Ga2In4AsP5 (Pm): setting the mean nearest-neighbour distance by biaxial strain in the (100) plane

This entry tracks a search over biaxial strain in the (100) plane for Ga2In4AsP5 (Pm). The target is a mean nearest-neighbour distance of 2.464 Å within 0.002 Å, and each run uses PET-OMAD-S in UPET 0.3.1. Available settings for the runs: -2, -1, 0, +1 and +2 %, and no others.

At 0 %, the first calculation returns 2.450 Å. Result too low at this point. It is known that stretching a crystal usually moves its atoms apart. Following that, +1 % was tried and gave 2.457 Å. Fitting a straight line to the last pair of runs points to about +2.0 %. At +2 %, the nearest setting on offer, the result is 2.465 Å. Close enough to 2.464 Å. Done after three runs.